Which of 11 crystals of space group C2/m that contain oxygen has a maximum zone-centre phonon frequency without LO shift of 800 cm⁻¹, within 10 cm⁻¹? To answer this, we calculate the maximum zone-centre phonon frequency without LO shift of one candidate after another with SevenNet-l3i5 in SevenNet 0.13.0.

The bulk modulus of each candidate is known from earlier calculations and is listed in the following table.

```
candidate  bulk modulus (GPa)
Mg4ZrHfO8                 127
LaScAu2O4                 107
Zn2CdSnO4                  91
In4PClO4                   67
Ca2SnTeO6                 134
Ag2Sb8O21                 168
Sr2AgAuO4                  74
GaBiO3                    105
Mg3Zn2O5                  156
Sr2TaRuO6                 171
Mg6ZnO7                   143
```

The choice is guided by a tendency seen in earlier results for crystals of space group C2/m that contain oxygen: a higher bulk modulus mostly goes with a higher maximum zone-centre phonon frequency without LO shift.

For Mg6ZnO7, the first candidate, the maximum zone-centre phonon frequency without LO shift is found to be 591 cm⁻¹.

This is too low, so a crystal with a higher bulk modulus is taken next: Sr2TaRuO6, with a bulk modulus of 171 GPa. It gives 799 cm⁻¹.

The result matches the target of 800 cm⁻¹ within the tolerance, so this is the crystal we were looking for.